Selecting a crystal by its effective hole mass from among crystals of space group I-42m

Among 10 crystals of space group I-42m, one is sought with an effective hole mass of 0.715 mₑ, within 0.060 mₑ. Since each effective hole mass must be calculated with r2SCAN in GPAW 26.7.0, the candidates are taken one by one.

The band gap of each candidate is known from earlier calculations and is listed in the following table.

```
candidate   band gap (eV)
Hf2TiSnO8           2.714
NaLaPb2O6           0.445
Zn3CdO4             0.693
Mg2AlCuTe4          1.950
NbCu3Se4            0.322
Li2AgPSe4           1.621
K3TaO8              3.862
BaAl2SnO6           1.397
Na2SrPbS4           2.082
Al4Sb3As            1.430
```

For crystals of space group I-42m, earlier results indicate that a larger band gap mostly goes with a larger effective hole mass, and the choice of candidates is guided by this. The calculation for NbCu3Se4, the first candidate, yields 0.593 mₑ. This is too low, so a crystal with a larger band gap is chosen next: NaLaPb2O6, with a band gap of 0.445 eV. It gives 0.716 mₑ. The result falls within the tolerance, and the search among the crystals stops here after two runs.